Tuning the band gap of ZrSe2 (single layer) by strain along a shortest lattice vector under uniaxial stress

Aim: to find the strain along a shortest lattice vector under uniaxial stress at which the band gap of ZrSe2 (single layer) reaches 0.390 eV, within 0.010 eV. Method: PBE calculations in VASP. Calculations can be carried out at the following settings only: -2.4, -1.2, 0, +1.2 and +2.4 %.

First setting: 0 %. Result: 0.503 eV.

The value exceeds the target, and one run does not show which way to go, so +2.4 % is tried next. It gives 0.524 eV.

Since the last step increased the distance to the target, the search turns to the other side, at −2.4 %, where the result is 0.261 eV.

Between −2.4 % and 0 % the result passes the target. The intermediate setting −1.2 % gives 0.387 eV.

This is within the tolerance, and the search ends.